Which of 9 crystals that contain antimony has a band gap of 1.950 eV, within 0.050 eV? We calculate the band gap for one candidate at a time, with B3PW91 in PySCF. Before these calculations, all structures had been relaxed with PBEsol. The table gives the known mean atomic mass of each candidate.

```
candidate     structure  mean atomic mass (u)
GaInSb2            P3m1                107.02
Pb2SbI             P3m1                165.76
AlSb        zinc blende                 74.37
OsSb2              Pnnm                144.58
KNa2Sb          Heusler                 51.71
GaBSbP             P3m1                 58.32
Al4SbAs3          P-43m                 56.81
Al3GaSbAs3         Pmm2                 62.15
Al3SbAs2           P3m1                 58.76
```

We choose the next candidate with a rule from earlier results. For crystals that contain antimony, the band gap is mostly smaller when the mean atomic mass is higher.

The first candidate is Pb2SbI. Its band gap comes out as 0.852 eV.

The value is below the target. Next comes GaInSb2, whose mean atomic mass is lower at 107.02 u. The result is 0.000 eV.

The rule of thumb did not work for GaInSb2. Its result lies further from the target. The mean atomic mass is only part of the story. We go on. As the value is below the target, KNa2Sb is chosen next for its lower mean atomic mass of 51.71 u, and it gives 1.943 eV.

With this crystal the search is complete.